The task is to find the biaxial strain in the (010) plane at which CO2 (Ima2) has a minimum direct gap of 7.31 eV, within 0.03 eV, using PBEsol calculations in GPAW. Not every setting is open to calculation. Runs can be carried out at -2, -1, 0, +1 and +2 % only.

The search opens at +1 %, with a result of 7.00 eV. That is too low, and one run does not show which way to go, so a second run is made at +2 %. It gives 6.82 eV.

The last two points, joined by a straight line, suggest about -0.7 %. Taking the nearest setting, -1 %, the result is 7.31 eV. That is within the tolerance, so the search ends after three runs.